Searching crystals of three elements for a given minimum direct gap

Among 13 crystals of three elements, we seek a minimum direct gap of 2.4 eV, allowing a deviation of 0.2 eV. Calculations with PBEsol in GPAW 26.7.0 with local orbitals proceed one candidate at a time. We know the mean atomic mass of all candidates in advance, as the table below shows.

| candidate | structure | mean atomic mass (u) |
|---|---|---|
| AlNO4 | P3_221 | 17.50 |
| ScAlN2 | Pmmn | 24.99 |
| CaLi6Cl8 | Fm-3m | 24.35 |
| ZrGeO4 | C2/m | 37.98 |
| MgSnO2 | P2_1/m | 43.75 |
| ZnCu2O4 | I4_1/amd | 36.64 |
| ZnHgS2 | P3m1 | 82.52 |
| ZrSnSe4 | I-4 | 87.64 |
| Si3GeO8 | P3 | 23.74 |
| In2TeS | Pmn2_1 | 97.32 |
| VPO5 | C2/m | 23.13 |
| BaSeS | Cc | 82.79 |
| Si3GeO8 | C2 | 23.74 |

The choice of the next candidate follows a trend seen in earlier results for crystals of three elements: a higher mean atomic mass mostly comes with a smaller minimum direct gap.

1. We begin with ZrSnSe4, which gives 1.0 eV.
2. This result is too low, so we turn to a crystal with a lower mean atomic mass: BaSeS, whose mean atomic mass is 82.79 u. It gives 1.0 eV.
3. The value lies below the target. We therefore choose MgSnO2, with a lower mean atomic mass of 43.75 u, and obtain 2.3 eV.

This crystal matches the target 2.4 eV and ends the search after three runs.